**Tuning the mean nearest-neighbour distance of W2TeSe3 (P3m1) by biaxial strain in the (0001) plane**

At which biaxial strain in the (0001) plane does the mean nearest-neighbour distance of W2TeSe3 (P3m1) come to 2.5925 Å, within 0.0020 Å? We answer this with rVV10 calculations in the unnamed plane-wave code. Runs are available at -3, -1.5, 0, +1.5 and +3 % and at no other setting.

Our first run uses +1.5 % and returns 2.6202 Å.
It is known that stretching a crystal usually moves its atoms apart. As the present result is too high, the search continues with 0 % and finds 2.6099 Å.
The last two runs define a straight line that hits the target at about −2.5 %. We calculate at the nearest available setting, −3 %, which gives 2.5920 Å.
That meets the target of 2.5925 Å: −3 % gives 2.5920 Å, and the search ends after three runs.